Among 10 crystals of space group P6_3mc, one with a lattice parameter a of 3.827 Å, within 0.050 Å, is sought. Calculations use rVV10 in Quantum ESPRESSO, for one candidate at a time. The table below gives the known mean atomic mass of each candidate.

```
candidate  mean atomic mass (u)
MoS2                         53
PbBr2                       122
PbCl2                        93
WS2                          83
SiC                          20
SnS2                         61
MoTe2                       117
HgS                         116
PbI2                        154
MgS                          28
```

Earlier results for crystals of space group P6_3mc show that those with a higher mean atomic mass mostly have a larger lattice parameter a. This guides the choice of candidate. We start with PbCl2. The calculated lattice parameter a is 4.794 Å. Too high. The next candidate should have a lower mean atomic mass. SiC, at 20 u, gives 3.110 Å. The last two results suggest, on a straight line, a mean atomic mass of about 51 u. So MoS2 comes next, with 53 u. It gives 3.243 Å. The result is too low. We turn to a higher mean atomic mass and choose WS2 (83 u). It yields 3.255 Å. The target was 3.827 Å. By the data and the search rule, the wanted mean atomic mass lies between 83 u and 93 u. None of the remaining candidates lies in this range. The closest was WS2, at 3.255 Å. So the search found no crystal.